### Search for the pressure that gives GaInS2 (P-6m2) the wanted change in volume per atom

At which pressure does the change in volume per atom of GaInS2 (P-6m2) reach -5.294 %, within 0.200 %? This was determined with r2SCAN+D3(BJ)-ATM calculations in the unnamed code. Runs are restricted to 0.5, 1, 1.5 and 2 GPa.

A value of -1.705 % is obtained in the first run, at 0.5 GPa.

The first run was made at one end of the available range, and its result was too high. Only settings on one side of it therefore remain, and the next run uses 1.5 GPa, which gives -4.319 %.

A linear estimate from the last two points puts the target near 1.87 GPa, so the next run is at 2 GPa, the closest available setting. It yields -5.407 %.

The result meets the target of -5.294 % within the tolerance, which ends the search.